Calculations in CP2K with PBEsol give the formation energy of one candidate at a time. The search covers 17 crystals that contain niobium. The target is -0.88 eV/atom, within 0.10 eV/atom.

From earlier calculations, we already have the mean nearest-neighbour distance for each candidate:

```
candidate      structure  mean nearest-neighbour distance (Å)
HfNbW2Mo4         P4/mmm                               2.7496
NbVMo2             F-43m                               2.7123
HfNbRu2Mo4        P4/mmm                               2.7176
Nb7MoN8             Pmmm                               2.1875
YNbPb2O6          P4/mmm                               2.1932
Ti2TaNbAl8            Cm                               2.7196
TaNb2VS10             Cm                               2.3143
TaNbCN              Pmm2                               2.2309
KNaTaNbO6          F-43m                               2.1405
LaNbO4              C2/c                               1.9796
TiNbSiGe            Pmmm                               2.6228
Li2NbBiO6            R-3                               1.9707
ZrNb4N5             C2/m                               2.1771
Ba2TiNbO6         P4/mmm                               2.1819
Nb2B2SO7              Cm                               1.6063
NbFeBi      half-Heusler                               2.6287
Nb2AlC          P6_3/mmc                               2.3436
```

For crystals that contain niobium, earlier results help. When the mean nearest-neighbour distance is larger, the formation energy is mostly higher as well. The choice follows this trend.

First up: TiNbSiGe, with a formation energy of -0.42 eV/atom.

Too high. We move to a smaller mean nearest-neighbour distance and pick Nb2AlC (2.3436 Å). The result is -0.59 eV/atom.

Draw a straight line through the last two results. It reaches the target near a mean nearest-neighbour distance of 1.8673 Å. The closest remaining candidate is Li2NbBiO6 (1.9707 Å), which gives -1.89 eV/atom.

By a straight line through the last two points, the target needs a mean nearest-neighbour distance near 2.2604 Å. TaNbCN is closest, at 2.2309 Å, and gives -0.88 eV/atom.

The result matches -0.88 eV/atom within the tolerance. The search among the crystals stops here.